The aim is to find, among 11 crystals of space group P-1, a crystal whose longitudinal speed of sound is 2.75 km/s to within 0.20 km/s. Candidates were calculated one after another using PET-OMAD-S in UPET. The following table lists the mean nearest-neighbour distance of each candidate, taken from earlier calculations.

```
candidate   mean nearest-neighbour distance (Å)
TaNbRe2Si8                                2.616
V2AlGaO8                                  1.790
Si4GeC                                    1.995
ZrHfPb4                                   3.065
ZrHfSi4                                   2.557
CuIr                                      2.425
TaVSe5                                    2.441
RhSb2Se8                                  2.539
HfWO4                                     2.039
Sc2Al3GaN6                                2.058
Rh2SbSe8                                  2.497
```

Within crystals of space group P-1, the mean nearest-neighbour distance and the longitudinal speed of sound have mostly moved in opposite directions in earlier results, those with a larger mean nearest-neighbour distance having a lower longitudinal speed of sound. The next candidate is chosen accordingly.

1. The value obtained for RhSb2Se8, the starting candidate, is 3.39 km/s.
2. To lower the result, a candidate with a larger mean nearest-neighbour distance is needed. ZrHfSi4, at 2.557 Å, gives 6.22 km/s.
3. The result for ZrHfSi4 does not follow the expected trend and moves away from the target. The mean nearest-neighbour distance is therefore only a partial guide, and further candidates are considered. As the result exceeds the target, the search moves to a larger mean nearest-neighbour distance. The next candidate, ZrHfPb4 (3.065 Å), yields 2.86 km/s.

The result falls within the tolerance, so this crystal is the one that was looked for, and the search ends after three runs.